The goal is the biaxial strain in the (0001) plane that brings the density of states near the Fermi level of Hf2P (P-62m) to 0.862 states/eV per atom, within 0.020 states/eV per atom. We calculate with r2SCAN in VASP. For this question, the data set offers runs at -1.5, 0, +1.5 and +3 % and nowhere else.

We start at 0 % and obtain 0.603 states/eV per atom. Since the value is too low and one run gives no direction, the next run goes to -1.5 %. It returns 0.502 states/eV per atom. A straight line through the last two runs reaches the target at about +3.8 %. The nearest available setting is +3 %, which gives 0.863 states/eV per atom. The target, 0.862 states/eV per atom, is reached within the tolerance, and the search stops.

All runs mentioned above appear in the table below, from first to last.

```
strain (%)  DOS within 0.2 eV of the Fermi level (states/eV per atom)
0                                                               0.603
-1.5                                                            0.502
3                                                               0.863
```